The aim here is to find the pressure at which the lattice parameter c of SiGe2C (Pmm2) equals 15.54 Å to within 0.02 Å. The calculations use PBEsol as implemented in VASP. Calculations are available only at 0, 2.5, 5 and 7.5 GPa.

At 2.5 GPa, the starting point, the value is 15.50 Å. It is known that pressure usually shortens the lattice parameters. Given a result that is too low, the search continued with 0 GPa, which gave 15.60 Å. The neighbouring settings 0 GPa and 2.5 GPa give results on either side of 15.54 Å, both outside the tolerance. No setting in the search satisfies it. The best available is 2.5 GPa, with 15.50 Å, while a linear estimate puts the target at about 1.5 GPa.